Target: mean nearest-neighbour distance of W2Mo5N7 (P-6m2) equal to 2.194 Å (tolerance 0.001 Å). Varied: biaxial strain in the (0001) plane. Method: r2SCAN, VASP. The data set contains runs at 0, +1, +2 and +3 % and at no other settings.

The search starts at +2 %, which gives 2.187 Å.

Value so far: too low. Physically, stretching a crystal usually moves its atoms apart. The search therefore moves to +3 %, with the result 2.194 Å. The result matches 2.194 Å within the tolerance. The search ends after two runs.